A minimum direct gap of 4.36 eV, within 0.10 eV, is the target of this search among 10 crystals of space group R-3m that contain chlorine. For each candidate, the minimum direct gap is obtained from a separate r2SCAN+D3(BJ) calculation in VASP 6.6.1.

Known values of the mean atomic mass for the candidates are collected in the table below.

| candidate | mean atomic mass (u) |
|---|---|
| MgCl2 | 32 |
| CdCl2 | 61 |
| La2SeCl2F2 | 67 |
| La2GeCl2 | 84 |
| K2BrCl | 48 |
| Cd2I3Cl | 107 |
| LiAgCl2 | 46 |
| Zn3CdCl8 | 49 |
| ZrNCl | 47 |
| LiAuCl2 | 69 |

In earlier results for crystals of space group R-3m that contain chlorine, the minimum direct gap is mostly smaller when the mean atomic mass is higher. The selection of candidates is based on this.

1. The search starts with La2SeCl2F2, which gives 3.07 eV.
2. The last result falls short of the target. A candidate with a lower mean atomic mass is therefore calculated: Zn3CdCl8 (49 u), which yields 4.69 eV.
3. A higher mean atomic mass is sought in the next candidate because the last result lies above the target. This leads to CdCl2, with 61 u, which gives 4.32 eV.

This is within the tolerance around the target of 4.36 eV, so this crystal is the one sought. The search is ended after three runs.